**Finding the strain along [11-20] under uniaxial stress that gives GaSe (R3m) a target band gap**

For GaSe (R3m) we ask which strain along [11-20] under uniaxial stress gives a band gap of 1.39 eV within 0.01 eV. The answer comes from a series of r2SCAN+D3(BJ) calculations carried out in VASP 6.6.1. The available settings are 0, +0.5, +1 and +1.5 %, and no others can be used for a run.

We begin with 0 %, which gives 1.44 eV.

The first run used a setting at one end of the range, and its value came out too high. That leaves only settings on one side, so the next run uses +1 %, which gives 1.34 eV.

A linear estimate from the last two runs puts the target near +0.50 %. We run at +0.5 %, the closest available setting, and get 1.39 eV.

With this, we are within the tolerance of the target, and no further runs are needed.